The candidates are 16 films that contain antimony. The goal is an ionisation energy of 11.2 eV, within 0.1 eV. Each candidate is calculated separately with HSE06@PBE in GPAW. Before these calculations, the structures had been relaxed with PBE.

The following table lists the band gap of each candidate. These values come from earlier calculations.

```
candidate,crystal structure,film,band gap (eV)
KSbS2(001),C2/c,14.8 Å,2.12
Al4Ga6Bi5Sb5(11-20),–,"9 Å, Bi at the surface",1.01
In2SbP(110),–,"8 Å, Sb at the surface",1.19
AgSbTeSe(11-20),P3m1,4.2 Å,2.38
Si15Sb2N18(0001),–,"7 Å, Sb at the surface",2.25
K2Pb2SbP(11-20),P3m1,6.7 Å,0.78
AlGa2SbAs2(010),Imm2,18.8 Å,1.11
AlGaSbAs(11-20),R3m,4.2 Å,2.07
Sr4Sb2O(100),I4/mmm,10.0 Å,0.87
InSb(110),–,"12 Å, Sb at the surface",0.90
GaSb(110),–,"11 Å, Sb at the surface",0.94
Al4Ga6Sb5P5(11-20),–,"9 Å, P at the surface",0.96
CsSbF6(11-20),R-3,4.1 Å,7.73
BaCdSbF(100),P4/nmm,7.0 Å,0.92
AlGa2Sb3(100),Imm2,4.4 Å,1.68
Al2Ga2SbP2N(11-20),–,"8 Å, N at the surface",2.00
```

Earlier results for films that contain antimony show that those with a larger band gap mostly have a higher ionisation energy. This guides the choice of candidates. InSb(110) is calculated first. It gives 4.8 eV. The value is too low. AgSbTeSe(11-20) is calculated next, because its band gap of 2.38 eV is larger. The result is 5.5 eV. The result lies below the target. The search moves to a larger band gap. The next candidate is CsSbF6(11-20), with 7.73 eV. It yields 11.2 eV. This crystal is the one that was looked for. The search ends here.